# CdS (wurtzite): finding the share of Cd replaced by Hg that gives the wanted mean nearest-neighbour distance

For CdS (wurtzite), which share of Cd replaced by Hg gives a mean nearest-neighbour distance of 2.585 Å? A result within 0.001 Å counts. We find out with PBE in SIESTA. The calculations can be done at 0, 25, 50 and 75 %. No other settings are available.

Our first setting is 25 %. It gives 2.575 Å.

The result is too low. To see which way to go, we need a second run. At 50 % we get 2.580 Å.

A straight line through the last two runs reaches the target at about 75 %. The nearest available setting is 75 %. It gives 2.585 Å.

That falls within the tolerance. We are done after three runs.